Searching films that contain potassium for a target ionisation energy

Which of 11 films that contain potassium has an ionisation energy of 6.49 eV, within 0.20 eV? The ionisation energy is calculated for one candidate at a time, with PBEsol in Quantum ESPRESSO.

The following table gives the mean nearest-neighbour distance of each candidate. All values come from earlier calculations.

| candidate | crystal structure | film | mean nearest-neighbour distance (Å) |
|---|---|---|---|
| K2PdO2(010) | Immm | 10.5 Å | 2.2271 |
| RbKCu2O4(010) | Amm2 | 4.7 Å | 2.0053 |
| KHgSb(11-20) | P6_3/mmc | 7.2 Å | 2.9558 |
| KLaC2O6(010) | C2/m | 5.0 Å | 1.5366 |
| K4ZnAs2(11-20) | R-3m | 14.2 Å | 2.8395 |
| KTcO4(001) | I4_1/a | 12.6 Å | 1.8951 |
| KSbO2(001) | C2/c | 6.9 Å | 2.1452 |
| KTlBr2(11-20) | P-3m1 | 9.0 Å | 3.1337 |
| K3Se2Cl3O7(010) | – | 8 Å, Se at the surface | 1.8223 |
| KSbO3(11-20) | R-3 | 8.1 Å | 2.0912 |
| K2GeF6(10-10) | P-3m1 | 4.9 Å | 2.0132 |

The search relies on earlier results for films that contain potassium. In these, the ionisation energy is mostly lower where the mean nearest-neighbour distance is larger.

The first candidate is K2PdO2(010). Its ionisation energy comes out as 2.04 eV.

The value is too low, so the search moves to a smaller mean nearest-neighbour distance. KLaC2O6(010) has 1.5366 Å, and its result is 6.42 eV.

This crystal fits. The search is complete after two runs.